The question for V6CN5 (P2/m) is this: at which biaxial strain in the (001) plane does its mean nearest-neighbour distance come to 2.026 Å, within 0.001 Å? Calculations with PET-MAD-S 1.6 in UPET will tell us. The calculations, however, can be carried out only at -1, 0, +1 and +2 %, so any answer has to come from among these settings.

Our first run is made at 0 % and returns 2.021 Å. So far the result is too low. Physics tells us that stretching a crystal usually moves its atoms apart, and following that hint we move to +2 %, where the value comes out at 2.031 Å. A linear estimate from the last two runs places the target near +1.0 %. The nearest setting we can use is +1 %, and there the calculation gives 2.026 Å. At +1 % we have 2.026 Å, close enough to 2.026 Å, and the search is complete after three runs.